This search asks which of 10 elemental crystals has a Fermi velocity of 4.39 ×10⁵ m/s, within 0.40 ×10⁵ m/s. We calculate the Fermi velocity with r2SCAN+D3(BJ) in VASP, one candidate at a time. Earlier calculations supply these values of the mean nearest-neighbour distance for the candidates:

| candidate | structure | mean nearest-neighbour distance (Å) |
|---|---|---|
| Ca | fcc | 3.91 |
| Ag | R-3m | 2.88 |
| I | I4/mmm | 3.21 |
| Zn | hcp | 2.60 |
| Si | Pm-3m | 2.51 |
| Bi | bcc | 3.40 |
| In | Pm-3m | 3.02 |
| Al | fcc | 2.80 |
| Au | fcc | 2.90 |
| La | fcc | 3.69 |

Among elemental crystals, a larger mean nearest-neighbour distance mostly goes with a lower Fermi velocity, according to earlier results. The search uses this to pick candidates.

First, we calculate Ag and obtain 13.79 ×10⁵ m/s. The result exceeds the target. We pick Ca, with a larger mean nearest-neighbour distance of 3.91 Å, and obtain 4.62 ×10⁵ m/s. The result falls within the tolerance of the target, so this crystal is the one sought, found after two runs.